The question here concerns YCuO2 (P6_3/mmc): what share of Y replaced by Ga brings its lattice parameter c to 11.3986 Å, give or take 0.0080 Å? Calculations with PBEsol, carried out in Quantum ESPRESSO 7.5, provide the answer. Runs can be made at 0, 25, 50, 75 and 100 %, but not at values in between or beyond these.

We begin at 25 %, where the calculation yields 11.2802 Å. The value so far lies below the target. Since one run cannot show the direction to go, we try 50 % next and obtain 11.3099 Å. That step was in the right direction but too small, and a run further along at 75 % yields 11.4002 Å. This meets the target of 11.3986 Å within the tolerance, and so the search is finished.

For reference, every run discussed so far is collected in the following table, in the order in which it was carried out.

| share replaced (%) | c (Å) |
|---|---|
| 25 | 11.2802 |
| 50 | 11.3099 |
| 75 | 11.4002 |